Screening crystals of three elements for a target band gap

Calculations with GPAW 26.7.0 at the LDA level were carried out candidate by candidate to find which of 13 crystals of three elements has a band gap of 2.140 eV within 0.090 eV. Structural relaxation preceded these calculations and was done with HSE06+D3. The mean atomic mass of each candidate, which was already known, is listed in the following table.

| candidate | mean atomic mass (u) |
|---|---|
| Bi2S2O (P4/nmm) | 100 |
| MoH3F3 (R3m) | 22 |
| CuC2N3 (Cmcm) | 22 |
| H27C17S (P-1) | 6 |
| Bi2TeSe2 (R-3m) | 141 |
| AsOF (Cc) | 37 |
| AlGa3Te10 (P1) | 108 |
| CuCN (P6mm) | 30 |
| InSiTe3 (P-31m) | 105 |
| AlGaTe5 (Cm) | 105 |
| GaHgCl4 (P-1) | 69 |
| MgPSe3 (R-3) | 58 |
| ZrTiS4 (C2/m) | 45 |

For crystals of three elements, earlier results indicate that the band gap is mostly smaller where the mean atomic mass is higher. We use this to guide the choice.

We began with Bi2S2O, whose band gap comes out as 0.768 eV. Since the result falls short of the target, we moved to a lower mean atomic mass and calculated MgPSe3 (58 u), obtaining 2.023 eV. On a linear estimate from the two most recent results, the target corresponds to a mean atomic mass near 54 u. The closest remaining candidate is ZrTiS4, at 45 u. Its result is 0.205 eV. The result for ZrTiS4 runs counter to the rule of thumb and lies further from the target, so the mean atomic mass does not settle the matter by itself. As the result is too low, MoH3F3 was taken next because of its lower mean atomic mass, 22 u, and it gives 2.180 eV. This crystal is therefore the one that was looked for, and the search ends after four runs.